Finding the share of Mg replaced by Zn at which MgSiN2 (Pna2_1) has a given band gap

The task is to find the share of Mg replaced by Zn at which MgSiN2 (Pna2_1) has a band gap of 3.7 eV. A deviation of 0.1 eV is allowed. Each run is a calculation with PBE+D3(BJ), done in GPAW 26.7.0. The crystal structures were relaxed beforehand with PBE. The allowed settings are 0, 25, 50, 75 and 100 %. We cannot run a calculation at any other setting.

The first setting is 100 %. The value there is 3.2 eV. Step 2. The value from the first run is too low. That run used an end setting, so all remaining settings lie on one side of it. We take 50 % next. The result is 3.4 eV. We moved in the right direction but fell short. We go on to 25 %. The result is 3.6 eV. This value is close enough to the target of 3.7 eV. The search stops here.